**What biaxial strain in the (001) plane brings Sb2O3 (Pccn) to the wanted effective hole mass**

Problem: find the biaxial strain in the (001) plane for which the effective hole mass of Sb2O3 (Pccn) is 1.161 mₑ, within 0.020 mₑ. Method: calculations with PBEsol, carried out in VASP 6.6.1. Keep in mind that the crystal can be computed at 0, +1.5, +3 and +4.5 % only.

Starting at 0 %, we obtain 0.810 mₑ. Next comes +1.5 %, which gives 0.894 mₑ. It is chosen because the first run, made at the extreme setting, gave a value that was too low, so only settings on the opposite side are left to try. Since the last step helped but fell short, the next run goes further, to +3 %, and gives 1.015 mₑ. From a straight line through the two latest points, the target should be near +4.8 %. At +4.5 %, the nearest possible setting, we get 1.154 mₑ. Since this value lies within the tolerance, no further run is needed.